For CoSi2 (Fm-3m), we look for the pressure that gives a density of 5.04 g/cm³ within 0.01 g/cm³. The density is calculated with r2SCAN, using the unnamed code. For this question, the set of allowed settings is fixed: -2, -1, 0, 1.8, 4.2, 9, 18, 30, 45 and 60 GPa.

At 0 GPa, the first run gives 5.09 g/cm³.

The next run uses -2 GPa and gives 5.04 g/cm³. This choice follows from two facts: the value so far is too high, and pressure raises the density. This lies within the tolerance around the target, and the search is complete after two runs.